### Searching crystals that contain nitrogen for a given mean nearest-neighbour distance

Which of 13 crystals that contain nitrogen has a mean nearest-neighbour distance of 2.1492 Å, within 0.0200 Å? Candidates are calculated one at a time, using r2SCAN in GPAW. The mean atomic mass of all candidates is already at hand:

```
candidate	mean atomic mass (u)
Si3C3N8 (Pm)	17
ZrTiN2 (R-3m)	42
ZrN (rock salt)	53
WN (rock salt)	99
TiVN2 (R-3m)	32
Ge2N2O (Cmc2_1)	38
GaAlN2 (Pmn2_1)	31
B2PN (Pmn2_1)	17
AlInGe4N2 (P-6m2)	58
W3Mo5N8 (P-3m1)	71
ZrHf6N7 (C2/m)	90
ZrTiCN (R3m)	41
NbN (WC type)	53
```

Earlier results for crystals that contain nitrogen show a trend. Those with a higher mean atomic mass mostly have a larger mean nearest-neighbour distance. This guides the choice.

The opening candidate, Si3C3N8, yields 1.5468 Å. That is too low. The next candidate has a higher mean atomic mass: W3Mo5N8, at 71 u. It gives 2.1527 Å. This crystal fits the requirement. No further candidates are needed.